# BaZrO3 (cubic perovskite): finding the biaxial strain in the (110) plane that gives the wanted maximum zone-centre phonon frequency without LO shift

The task: find the biaxial strain in the (110) plane at which BaZrO3 (cubic perovskite) has a maximum zone-centre phonon frequency without LO shift of 800.20 cm⁻¹, within 3.00 cm⁻¹. We use rigid-ion Morse in LAMMPS 22 Jul 2025 for each run. Keep the available settings in mind. They are -1.2, 0, +1.2 and +2.4 %, and nothing in between.

The first try is at 0 %, and it gives 814.65 cm⁻¹. This is above the target. One point alone shows no direction, so we add a run at +1.2 %. It gives 807.15 cm⁻¹.

The linear estimate from the last two runs is about +2.3 %. The nearest setting is +2.4 %. There we get 798.66 cm⁻¹. That falls within the tolerance. We are done after three runs.